The Fermi velocity of crystals of space group P-3m1 and the search for a given value

Which of 14 crystals of space group P-3m1 has a Fermi velocity of 9.7 ×10⁵ m/s, within 0.3 ×10⁵ m/s? To find out, I calculated the Fermi velocity of the candidates one at a time with rev-vdW-DF2 in VASP. The mean atomic mass is already known for every candidate and is listed below:

```
candidate  mean atomic mass (u)
FeCl2                        42
FeTe2                       104
FeBr2                        72
B2AsN                        28
B2PN                         17
PbP                         119
P                            31
AlNi                         43
HfMoN2                       76
CrTe2                       102
TiMoN2                       43
Al2PN                        25
Ga2PN                        46
FeI2                        103
```

Earlier results for crystals of space group P-3m1 show that those with a higher mean atomic mass mostly have a lower Fermi velocity. I used this to guide the choice of candidates. I began with FeCl2, whose Fermi velocity came out as 1.5 ×10⁵ m/s. Since this falls short of the target, I turned to a crystal with a lower mean atomic mass, namely B2PN (17 u), and obtained 9.6 ×10⁵ m/s. That result identifies the crystal I was looking for, and no further candidates were examined.